### Finding the biaxial strain in the (100) plane that gives In2NiAu (P2/m) a chosen density

Goal: find the biaxial strain in the (100) plane at which the density of In2NiAu (P2/m) equals 9.771 g/cm³ to within 0.010 g/cm³. Method: PBE calculations in CP2K 2026.2. Only the following settings can be used in a run: -1.5, -0.75, 0, +0.75 and +1.5 %.

Starting at 0 %, the calculation gives 9.838 g/cm³.
At this point the result is too high. It is known that stretching a crystal usually lowers its density. Applying this, the next setting is +1.5 %, and the run gives 9.691 g/cm³.
A linear estimate from the last two runs puts the target near +0.68 %. We use the closest available setting, +0.75 %. It gives 9.768 g/cm³.
This lies within the tolerance around the target, and the search is complete after three runs.